At which biaxial strain in the (001) plane does the mean nearest-neighbour distance of VMn (CsCl type) reach 2.458 Å, within 0.002 Å? We answer this with PBE calculations in GPAW. The choice is limited to -3, -2, -1 and 0 %, the only settings at which runs can be made.

We start at −2 % and get 2.469 Å. Because stretching a crystal usually moves its atoms apart, a value that is too high points to −3 %. That run gives 2.458 Å. The result is within the tolerance, so no more runs are needed. The search took two runs.